The aim was to find the biaxial strain in the (0001) plane at which the density of AlInO3 (P6_3/mmc) reached 5.74 g/cm³, within 0.01 g/cm³. This was determined by calculations with PET-MAD-S 1.6 in UPET 0.3.1. Only the settings -0.5, 0, +0.5 and +1 % were accessible to the calculations.

At 0 %, the initial calculation yielded 5.80 g/cm³. The current value was too high, and because stretching a crystal usually lowers its density, the search turned to the side this implied. At +0.5 % the result was 5.77 g/cm³. Drawing a straight line through the two most recent results gave an estimate of about +1.00 %. At +1 %, the nearest setting available, the value was 5.74 g/cm³. This value satisfied the tolerance set for the target, and the search finished after three runs in total.